### Screening films that contain sulfur for a chosen electron affinity

Here the question was which of 8 films that contain sulfur reaches an electron affinity of 4.0 eV, to within 0.1 eV. The candidates were done one after another with LDA in SIESTA 5.4.2. The crystal structures themselves had been relaxed beforehand with a different method, r2SCAN. Previous calculations provide the band gap of all candidates, as follows:

```
candidate             crystal structure    film  band gap (eV)
Na3SbS4(001)                      I-43m   7.1 Å            2.1
Mg3HgSe2S2(11-20)                  P3m1  10.4 Å            1.9
ZnCdSeS(010)                     Pmc2_1  21.1 Å            1.2
Mg2SeS(110)                      P4/mmm  13.3 Å            2.1
Zn2CdHg3Se3S3(10-10)               P31m  18.5 Å            0.8
CdHgSeS(11-20)                     P3m1   4.2 Å            2.0
Ga2SeS(100)                      Pmn2_1   9.3 Å            1.1
Cd5Se2S3(100)                     I-4m2   6.3 Å            1.6
```

Earlier results for films that contain sulfur show that those with a larger band gap mostly have a smaller electron affinity. That gives a sensible way to choose which candidate to try.

For the first run I took Ga2SeS(100), and the result is 4.3 eV.

The result is above the target. I therefore moved to a crystal with a larger band gap, namely Cd5Se2S3(100) (1.6 eV), which gives 4.3 eV.

The value is too high. Going to a larger band gap leads to CdHgSeS(11-20) at 2.0 eV, which gives 4.0 eV.

This is close enough to the target of 4.0 eV, so the search ends here, after three runs.